For BaO (rock salt), the aim is to find the pressure at which the minimum direct gap becomes 1.65 eV, within 0.02 eV. This was done with PBEsol, using the unnamed plane-wave code. Keep in mind that we can run it at 0, 2, 4 and 8 GPa, and at no other setting.

The first setting tried was 0 GPa, and it gave 1.84 eV. Next comes 2 GPa, with a result of 1.74 eV. The reason for this choice is that the first run, at an end of the available settings, gave a value that was too high, which leaves only one side open. The linear estimate from the two latest runs is about 3.8 GPa. At 4 GPa, the nearest setting available, the result was 1.65 eV. This result is close enough to 1.65 eV, so no further runs are needed. The search took three runs in total.

I have collected all of these runs in the table below, kept in the order in which they were made.

| pressure (GPa) | minimum direct gap (eV) |
|---|---|
| 0 | 1.84 |
| 2 | 1.74 |
| 4 | 1.65 |